Which of these 12 crystals that contain lanthanum has a bulk modulus of 202 GPa, within 7 GPa? We calculate the bulk modulus one candidate at a time with PBEsol in VASP. We already have the formation energy for all candidates from earlier calculations. Here they are.

```
candidate           formation energy (eV/atom)
CsLaTe2 (R-3m)                           -1.46
La3InC (Pm-3m)                           -0.32
LaRu2P2 (I4/mmm)                         -1.09
LaHfN2 (R-3m)                            -1.78
CaLaTiAlO6 (F-43m)                       -3.34
LaYAl2O6 (Fm-3m)                         -3.39
K3LaY2Te6 (C2/m)                         -1.41
KLaHf2O6 (P4/mmm)                        -3.40
NaLi2LaSb2 (P-3m1)                       -0.84
LaTaSiGeO8 (I-4m2)                       -2.66
LaYSi (I4/mmm)                           -0.56
LaO (rock salt)                          -2.99
```

In earlier results for crystals that contain lanthanum, the bulk modulus was mostly lower where the formation energy was higher. This tells us which candidate to try next.

1. First up is NaLi2LaSb2, which gives 41 GPa.
2. Too low. We move to a lower formation energy and take CaLaTiAlO6, with -3.34 eV/atom, which gives 198 GPa.

That matches the target 202 GPa within the tolerance, so this is the crystal we wanted.